# Using shear strain between [010] and [001] to steer Al6SbAs2P3 (C2) toward a chosen band gap

Target: a band gap of 0.828 eV for Al6SbAs2P3 (C2), with a tolerance of 0.007 eV. The setting to vary is the shear strain between [010] and [001], and the calculations use PBEsol in Quantum ESPRESSO. Only the settings 0, +1.2, +2.4 and +3.6 % are available, so the search is limited to these values.

The first run, at 0 %, gives 0.855 eV. The value from the first run, made at the extreme setting, is too high. With only one direction left, we take +1.2 % next. The result is 0.825 eV. That is within the tolerance, and the search ends after two runs. If exactly 0.828 eV were needed, interpolation between the runs points to about +1.08 %.